**The biaxial strain in the (0001) plane at which Li2NbBiO6 (R-3) reaches a target volume per atom**

This section looks at the volume per atom of Li2NbBiO6 (R-3). We look for the biaxial strain in the (0001) plane where it equals 11.583 Å³, within 0.010 Å³. All runs use PBE in VASP. The runs are limited to 0, +0.75, +1.5 and +2.25 %.

We start at +0.75 %. The result is 11.675 Å³. It is known that stretching a crystal usually gives it more volume. The current value is too high, so the next setting was 0 %. This run gave 11.579 Å³.

This is within the tolerance of the target, so the search ends. An interpolation between the runs puts the exact value of 11.583 Å³ at about +0.031 %.